**Which of the crystals that contain indium has the desired elastic constant C33?**

The question is which of 8 crystals that contain indium has an elastic constant C33 of 414.57 GPa, within 5.00 GPa. The elastic constant C33 was calculated for one candidate at a time, with PBEsol in the unnamed plane-wave code.

For each candidate, the mean nearest-neighbour distance from earlier calculations is as follows.

| candidate | mean nearest-neighbour distance (Å) |
|---|---|
| In6Sb3As2P (P3m1) | 2.6825 |
| CsInS2 (I4/mcm) | 2.7370 |
| In2Ni3Ag (P-6m2) | 2.5683 |
| AlIn5Sb3As3 (P3m1) | 2.6605 |
| In5Sn (R32) | 3.2650 |
| Al3InN4 (I4/mmm) | 2.0455 |
| InSb2BrO4 (P4/mmm) | 2.3191 |
| AlGa2In3As6 (P3m1) | 2.5075 |

For crystals that contain indium, previous results indicate that the mean nearest-neighbour distance and the elastic constant C33 tend to move in opposite directions: where the mean nearest-neighbour distance is larger, the elastic constant C33 is mostly lower. This informs the order of candidates.

For the first candidate, In6Sb3As2P, the elastic constant C33 comes out as 93.05 GPa. Too low, so Al3InN4 was next, as its mean nearest-neighbour distance of 2.0455 Å is smaller. The result was 415.35 GPa. That matches the target of 414.57 GPa, so this crystal is the one looked for.